## Finding a crystal with a chosen effective hole mass among crystals that contain selenium

This section searches 9 crystals that contain selenium for an effective hole mass of 0.11 mₑ within 0.01 mₑ. Each candidate is calculated in turn with r2SCAN+SOC in the unnamed plane-wave code. Before these calculations, the crystal structures are relaxed with HSE06.

The following table shows the band gap of each candidate, taken from earlier calculations.

| candidate | structure | band gap (eV) |
|---|---|---|
| Zn4BeTe2Se3 | Imm2 | 1.53 |
| Cd4HgTe4Se | Imm2 | 0.41 |
| Mg2Zn3TeSe4 | R3m | 0.85 |
| ZnInAsSe | R3m | 0.47 |
| Mg2Cd3Te3Se2 | Cm | 1.47 |
| ZnCd4Te4Se | I-4m2 | 0.84 |
| GaCdSbSe | R3m | 0.36 |
| Zn3Hg2Se5 | Imm2 | 0.51 |
| Mg2Zn2HgSe5 | I-4m2 | 1.29 |

For crystals that contain selenium, earlier results link a larger band gap to a mostly larger effective hole mass, and the search relies on this link.

The first candidate is Zn3Hg2Se5, and its effective hole mass comes out as 0.14 mₑ. We continue with GaCdSbSe, whose band gap is smaller at 0.36 eV, because the last result is too high. This yields 0.07 mₑ. Drawing a straight line through the two latest results, we expect the target at a band gap of about 0.45 eV. We take ZnInAsSe, at 0.47 eV the closest left, and obtain 0.11 mₑ. With this value within the tolerance, the search has found its crystal after three runs.